Using RPBE in SIESTA 5.4.2, I searched for the biaxial strain in the (001) plane at which Al10Co2Cu2Ir (P4mm) has a volume per atom of 16.4 Å³, with a tolerance of 0.1 Å³. Because the available runs cover just 0, +1, +2 and +3 %, the question can only be answered to the resolution of these settings.

A first run was made at +1 %, and the result is 16.7 Å³. It is known that stretching a crystal usually gives it more volume. As the result up to this point was too high, this pointed towards 0 %, which gave 16.4 Å³. This lies close enough to the target of 16.4 Å³, and the search was therefore stopped after two runs.